A hunt through single layers for a given electron affinity

The search covers 12 single layers. The goal is an electron affinity of 4.01 eV, within 0.06 eV. One by one, candidates get a PBE calculation in GPAW 26.7.0. The structures themselves were not relaxed here. That was done before, with PBE+D3(BJ). Earlier calculations give the band gap of each candidate. The table lists them.

| candidate | band gap (eV) |
|---|---|
| InSe | 1.7 |
| AlCuI4 | 0.4 |
| WS2 | 1.9 |
| WMoS4 | 1.8 |
| BiSbTe3 | 0.9 |
| WMoSe2S2 | 1.5 |
| CaHBr | 4.2 |
| NiBr2 | 0.8 |
| GaS | 2.5 |
| WMoO4 | 1.2 |
| ZrHf2S6 | 1.2 |
| ZrSeS | 0.5 |

For single layers, earlier results point one way. When the band gap is larger, the electron affinity is mostly smaller. That helps decide which candidate to try. The first candidate is InSe. Its electron affinity comes out at 4.08 eV. Too high. WMoS4 has a larger band gap, namely 1.8 eV, so it comes next. It gives 4.03 eV. With 4.03 eV, WMoS4 is close enough. The search ends here.